**Setting the band gap of ScGeSb3S7 (P3m1) by way of the strain along [0001] under uniaxial stress**

We look for the strain along [0001] under uniaxial stress that brings the band gap of ScGeSb3S7 (P3m1) to 0.54 eV (tolerance 0.01 eV), calculating with PBEsol in GPAW 26.7.0. Relaxation of the structures was done separately, with rVV10. The choice is limited to -3, -2, -1 and 0 %. Settings in between can't be run.

We start at 0 % and get 0.64 eV. Too high on the first run, at the edge of the range. Only one direction is left to search. With -1 %, the result is 0.59 eV.

A linear estimate from the last two points puts the target near -2.0 %. We run the closest available setting, -2 %, and get 0.53 eV. That is within the tolerance, so the search stops here.